# Candidates for a given formation energy from crystals that contain germanium

We look for a crystal among 11 crystals that contain germanium whose formation energy is -2.92 eV/atom, to within 0.10 eV/atom. Each candidate is calculated in turn, using r2SCAN in VASP 6.6.1. Earlier calculations give the volume per atom for every candidate. The following table lists them.

```
candidate	structure	volume per atom (Å³)
HfGeN2O	Cc	17.0
LuYSiGeO7	P1	13.3
MgGeAsP	I2_12_12_1	23.3
YTaSiGeO8	I-4m2	11.5
SiGeC	P3m1	16.1
GeS	wurtzite	25.3
Ga7Ge5	Cm	18.4
ZrHfGe2O6	Pmm2	13.8
Mg8Si3Ge	Pm-3m	21.2
Pd2Ge	P6_3/mmc	15.0
PtRuSiGe	Pm	14.8
```

For crystals that contain germanium, earlier results link the volume per atom and the formation energy. Where the volume per atom is larger, the formation energy is mostly higher. This guides the selection.

The calculation for Pd2Ge comes first. It yields -0.38 eV/atom. The value is above the target. The next candidate needs a smaller volume per atom. YTaSiGeO8 has 11.5 Å³ and gives -2.93 eV/atom. This crystal fulfils the target of -2.92 eV/atom. The search is complete.